The question is which of 12 crystals of space group Cmcm has a band gap of 0.924 eV, within 0.200 eV. I calculate the band gap with r2SCAN in VASP, one candidate at a time.

From earlier calculations, the candidates have the following values of mean nearest-neighbour distance.

| candidate | mean nearest-neighbour distance (Å) |
|---|---|
| MgHf2O5 | 2.01 |
| PtB | 2.00 |
| Cu | 2.44 |
| Ca2AuP | 2.86 |
| BaNiO2 | 2.09 |
| CaIrS2O | 2.27 |
| VCdO3 | 1.87 |
| MgZr2O5 | 2.03 |
| CaVO3 | 1.89 |
| MgTi2O5 | 1.89 |
| CaTi2O5 | 1.86 |
| CaTe4S | 2.69 |

For crystals of space group Cmcm, earlier results show the band gap mostly falling as the mean nearest-neighbour distance rises. I use this to pick the next candidate.

My first calculation is for Ca2AuP and gives 0.000 eV. The value is too low. Next is CaTe4S, with a smaller mean nearest-neighbour distance of 2.69 Å, and it gives 0.000 eV. The result falls short, so a crystal with a smaller mean nearest-neighbour distance comes next. For Cu (2.44 Å) I get 0.000 eV. Since the result lies below the target, I pick BaNiO2, whose mean nearest-neighbour distance is smaller at 2.09 Å. It gives 0.791 eV. This meets the target 0.924 eV within the tolerance, and the search ends with this crystal.